In this example we had 10 crystals that contain calcium and wanted to find one with a Young's modulus of 23.87 GPa, within 2.00 GPa. We calculated the Young's modulus with PBE+D3(BJ) in VASP, one candidate at a time.

We began by looking up the mean nearest-neighbour distance of each candidate, which earlier calculations had already provided. These values are collected here.

| candidate | structure | mean nearest-neighbour distance (Å) |
|---|---|---|
| CaCdCl4 | C2/m | 2.68 |
| SrCaH4 | P4/mmm | 2.39 |
| CaMgCl4 | P2/m | 2.55 |
| CaMgH4O4 | C2/m | 1.22 |
| CaMg2Cl6 | C2/m | 2.52 |
| Ca2BrCl3 | P3m1 | 2.77 |
| CaZnCl4 | P2/m | 2.52 |
| CaH2 | fluorite | 2.32 |
| SrCaH4 | P4/nmm | 2.40 |
| CaCdH4O4 | P2/m | 1.25 |

Our choice was guided by earlier results for crystals that contain calcium. In those, a larger mean nearest-neighbour distance had mostly come with a lower Young's modulus.

1. Our first calculation was for CaZnCl4, which gave 27.32 GPa.
2. The result was above the target. We therefore picked CaMgCl4, with a larger mean nearest-neighbour distance of 2.55 Å, and got 28.67 GPa.
3. The result for CaMgCl4 moved away from the target, against the rule of thumb. So the mean nearest-neighbour distance was not all that mattered. We continued the search. Since the value was too high, the next candidate needed a larger mean nearest-neighbour distance. We took CaCdCl4 (2.68 Å), which gave 25.46 GPa.

That was close enough, and we had found the crystal we were after.